There are 10 crystals that contain silicon to choose from, and the goal is a mean nearest-neighbour distance of 1.9827 Å within 0.0500 Å. Candidates are calculated in turn with PBEsol in VASP.

The following list gives the mean atomic mass of each candidate, known in advance.

| candidate | structure | mean atomic mass (u) |
|---|---|---|
| GdRu2Si2 | I4/mmm | 83.1 |
| SiPb2N4 | I-42d | 71.2 |
| BaZn2Si2 | I4/mmm | 64.9 |
| TiTa2NbSi4 | Pmm2 | 76.9 |
| LaAlSi2O7 | C2 | 30.4 |
| ZrVNiSi2 | I-4m2 | 51.4 |
| LaIn3Si2 | P6/mmm | 89.9 |
| BaSiBH | P3m1 | 44.3 |
| YIn3Si2 | P6/mmm | 81.6 |
| HfTi3Si4 | P2_1/m | 54.3 |

Among crystals that contain silicon, a higher mean atomic mass has mostly gone with a larger mean nearest-neighbour distance in earlier results, so the next candidate is chosen accordingly.

Starting with GdRu2Si2, the calculated mean nearest-neighbour distance is 2.5210 Å.

That is too high, so the next pick has a lower mean atomic mass: HfTi3Si4, with 54.3 u. It gives 2.4916 Å.

The result is above the target, so I moved to a crystal with a lower mean atomic mass, namely BaSiBH at 44.3 u. It gives 1.7923 Å.

A linear estimate from the last two points places the target near a mean atomic mass of 47.0 u. The nearest candidate left is ZrVNiSi2 (51.4 u), which gives 2.4458 Å.

No hit this time. The computed values point to a mean atomic mass between 44.3 u and 51.4 u for the crystal we are after, and no remaining candidate sits in that range. BaSiBH came closest with 1.7923 Å.